Using revTPSS in VASP 6.6.1, we calculate the mean nearest-neighbour distance of 10 crystals of two elements one by one until one comes within 0.03 Å of 2.46 Å. The mean atomic mass is already known for every candidate, as listed below.

```
candidate  structure  mean atomic mass (u)
SnO2        P6_3/mmc                 50.24
TiO2            Pnma                 26.62
MnSi2         I4/mcm                 37.04
Sr2Bi         I4/mmm                128.07
SiSn7          P-43m                107.38
Ga4Pt         I4/mmm                 94.79
FeNi            R-3m                 57.27
NbRe2         I4/mmm                155.11
BeCo       CsCl type                 33.97
CaGe2      CdI2 type                 61.78
```

For crystals of two elements, earlier results suggest that the mean atomic mass and the mean nearest-neighbour distance tend to rise together: a higher mean atomic mass mostly means a larger mean nearest-neighbour distance. That guides which candidate to try.

We start with CaGe2, which gives 2.70 Å.

Too high, so the next candidate should have a lower mean atomic mass. We take MnSi2 (37.04 u) and get 2.38 Å.

A linear estimate from the last two results points to a mean atomic mass of roughly 43.23 u. The closest remaining candidate is SnO2, at 50.24 u, which gives 1.92 Å.

For SnO2, the value went the wrong way despite the rule of thumb. Clearly the mean atomic mass does not tell the whole story, but we keep going. To bring the value up, we choose a crystal with a higher mean atomic mass, namely FeNi (57.27 u). The result is 2.48 Å.

So this crystal matches within the tolerance, and the search stops here.